The aim was to find the strain along [100] under uniaxial stress for which the mean nearest-neighbour distance of GaAl3As4 (Amm2) equals 2.4369 Å within 0.0010 Å. All runs used r2SCAN+D3(BJ)-ATM in the unnamed plane-wave code. Calculations are available only at the following settings: -3, -1.5, 0, +1.5 and +3 %.

An initial calculation at 0 % yields 2.4475 Å. It is known that stretching a crystal usually moves its atoms apart. As the value so far was too high, the search moved to −3 %, where the result was 2.4267 Å. From a linear estimate based on the last two runs, the target should be reached near −1.5 %. The run at −1.5 %, the nearest available setting, gives 2.4374 Å. With the target of 2.4369 Å reproduced within the tolerance, the search is complete.